Screening crystals that contain gallium for a given band gap

Target: band gap = 3.744 eV ± 0.100 eV. Candidates: 13 crystals that contain gallium. Method: SCAN in VASP, one candidate per run. Before the calculations reported here, each structure was relaxed using PBEsol. The mean atomic mass of each candidate, known beforehand, is given in the table.

| candidate | mean atomic mass (u) |
|---|---|
| GaIn4Sb3As2 (Imm2) | 104.41 |
| AlGaAg2O4 (P-3m1) | 47.06 |
| VAl6GaO12 (R3) | 23.73 |
| Al3GaO6 (R3) | 24.67 |
| Al2GaSb3 (Cc) | 81.49 |
| GaCoCu2 (Heusler) | 63.94 |
| Ga5InN6 (P31m) | 45.62 |
| AlGaB2N4 (R3m) | 21.79 |
| YSc3Ga3N7 (R3m) | 37.93 |
| GaCd2AgS4 (Pmn2_1) | 66.33 |
| AlGa2InSb4 (R3m) | 96.04 |
| GaInSbAs (C2/m) | 95.31 |
| Cr3GaN (Pm-3m) | 47.94 |

Rule from earlier results, limited to crystals that contain gallium: a higher mean atomic mass mostly goes with a smaller band gap. This rule guides the choice. Run 1: GaInSbAs, 0.000 eV. Too low. Next: Al3GaO6, with a lower mean atomic mass (24.67 u). Result: 5.568 eV. A straight line through the last two results puts the target at a mean atomic mass of about 47.81 u. Of the crystals left, Cr3GaN comes nearest, with 47.94 u, and gives 0.000 eV. From a straight line through the two latest results, the mean atomic mass sought is about 32.29 u, so YSc3Ga3N7, whose mean atomic mass of 37.93 u is nearest among those remaining, is calculated next. It gives 0.900 eV. The closest result, 5.568 eV, belongs to Al3GaO6. According to the results and the rule that guided the search, the wanted crystal should have a mean atomic mass of at least 24.67 u and at most 37.93 u. Since no untried candidate lies in this range, the search ends here, after four runs.